### Finding the biaxial strain in the (111) plane that gives SrO (rock salt) a chosen basal-plane lattice thermal conductivity at 300 K

At which biaxial strain in the (111) plane does the basal-plane lattice thermal conductivity at 300 K of SrO (rock salt) reach 11.0 W/(m K), within 0.2 W/(m K)? We answer this with calculations using PBEsol in VASP. The available settings are -1, -0.5, +0.5 and +1 %. Values between them cannot be run.

We start at -1 %. The result is 14.4 W/(m K). The result of the first run, made at the edge of the range of settings, was above the target. This leaves settings on one side only. Of these, -0.5 % is run next, with the result 13.3 W/(m K). A straight line through the last two runs reaches the target at about +0.55 %. The nearest available setting is +0.5 %, and it gives 11.1 W/(m K). This meets the target: at +0.5 %, the result is 11.1 W/(m K).